### Strain normal to the plane of TiPO4 (Cmcm) as a function of biaxial strain in the (010) plane

Target: a strain normal to the plane of −0.71 % ± 0.09 % for TiPO4 (Cmcm). Parameter varied: biaxial strain in the (010) plane. Method: PBEsol, SIESTA 5.4.2. The protocol allows calculations at -1, -0.5, +0.5 and +1 % and at no intermediate or further settings.

At +1 % the first result is −0.90 %.

At this stage the result is too low, and a crystal that is stretched in a plane usually gets thinner across it. Setting −0.5 % is therefore run next. It gives 0.45 %.

Between −0.5 % and +1 % the result passes the target. The intermediate setting +0.5 % gives −0.45 %.

The search ends without a match. Settings +0.5 % and +1 % are adjacent, and their results bracket the target of −0.71 %, yet both fall outside the tolerance. The closest is +1 %, giving −0.90 %. Linear interpolation between them places the target at about +0.79 %.